To find a crystal among 11 crystals of space group I-4 that contain sulfur with an elastic constant C11 of 60 GPa, within 3 GPa, the candidates were calculated one by one with PET-OMAD-S, using UPET. The table below lists the volume per atom of the candidates, as obtained in earlier calculations.

| candidate | volume per atom (Å³) |
|---|---|
| HfCuAgHgS4 | 21.95 |
| BeSO4 | 11.94 |
| MgAg2SnS4 | 23.21 |
| HfSnS4 | 28.00 |
| ZnIn2S4 | 23.44 |
| ZnCuAgGeS4 | 19.48 |
| SnPbS4 | 27.53 |
| Al2HgS4 | 22.10 |
| AlGaAg2S4 | 20.82 |
| ZnGa2S4 | 20.41 |
| TiSnS4 | 25.68 |

For crystals of space group I-4 that contain sulfur, a larger volume per atom had mostly coincided with a lower elastic constant C11 in earlier results, so candidates were selected with this in mind. First, TiSnS4 was calculated, with a result of 21 GPa. This was too low, so a crystal with a smaller volume per atom was tried next: ZnCuAgGeS4, with a volume per atom of 19.48 Å³. It gave 95 GPa. From the last two results, a straight line suggested a volume per atom of about 22.41 Å³. Among those left, Al2HgS4 was nearest at 22.10 Å³, and its result was 59 GPa. This crystal therefore matched the target of 60 GPa, and the search was complete after three runs.